**Number of layers required for a given energy above the bulk in C (P6_3/mmc)**

Task: find the number of layers at which C (P6_3/mmc) has an energy above the bulk of 0.49 J/m² (tolerance 0.01 J/m²). Calculations are run with rev-vdW-DF2 in Quantum ESPRESSO 7.5. No settings other than 1, 2, 3 and 5 layers can be run.

Run 1, at 3 layers: 0.46 J/m². Result too low. A second setting, 1 layer, is tested to fix the direction. It gives 0.39 J/m². Since the last step was in the wrong direction, the next run is at 5 layers: 0.49 J/m². The result lies within the tolerance of the target, so the search was ended after three runs.